At which share of N replaced by C does the gap between filled and empty levels of YAl2InN4 (P-42m) come to 1.44 eV? We accept results within 0.05 eV. The calculations use PBE in SIESTA. The relaxation of the structures was done beforehand, with PBEsol. The runs are limited to 0, 6.25, 12.5 and 25 %.

At 12.5 %, the first run gives 0.77 eV.

The result is too low. One run is not enough to show the direction. So we also run at 0 %, which gives 1.46 eV.

So the target of 1.44 eV is met within the tolerance. It took two runs.